For Cu2GeSe3 (Imm2), the biaxial strain in the (010) plane is sought at which the strain normal to the plane equals 0.43 % within 0.08 %. All runs use PET-OMat-S in UPET. Of all possible settings, only -1, -0.5, +0.5 and +1 % are covered by calculations.

The search begins at −1 %, with a result of 0.85 %. At this point the value is too high. From physics, a crystal that is stretched in a plane usually gets thinner across it, so −0.5 % comes next, with a result of 0.44 %. Here the result is close enough to 0.43 % to fall within the tolerance, which ends the search.